Selecting a crystal from crystals that contain tellurium by its Grüneisen parameter

To find the crystal among 13 crystals that contain tellurium whose Grüneisen parameter is 0.454, within 0.070, the candidates were calculated one by one with Quantum ESPRESSO 7.5 at the PBEsol level.

The shear modulus of each candidate is already known from earlier calculations and is listed in the table below.

| candidate | shear modulus (GPa) |
|---|---|
| Sr4TeS3 (Pm-3m) | 30.1 |
| BeCdTeSe (Pmm2) | 24.1 |
| Be2TeS (P-4m2) | 50.9 |
| SrTe (rock salt) | 22.0 |
| SnPbTe2 (P4/mmm) | 29.3 |
| KLaTe2 (R-3m) | 15.6 |
| MgCdTe2 (R3m) | 12.7 |
| Pt4TeS3 (I-42m) | 24.5 |
| ZnHgTeSe (Pmm2) | 18.2 |
| Sn3PbTe4 (Pm-3m) | 30.2 |
| Zn3CdTe4 (P-43m) | 20.6 |
| Li8TeS3 (Pm-3m) | 28.2 |
| BeCd3Te4 (P-43m) | 17.8 |

For crystals that contain tellurium, earlier results indicate that a higher shear modulus usually goes together with a larger Grüneisen parameter. This helped in deciding which candidate to try. The first calculation was done for ZnHgTeSe, and the result is 0.668. Since the result is too high, I chose a crystal with a lower shear modulus next, namely MgCdTe2 (12.7 GPa), and it gives 0.470. This is close enough to the target of 0.454, so this crystal is the one that was sought, found after two runs.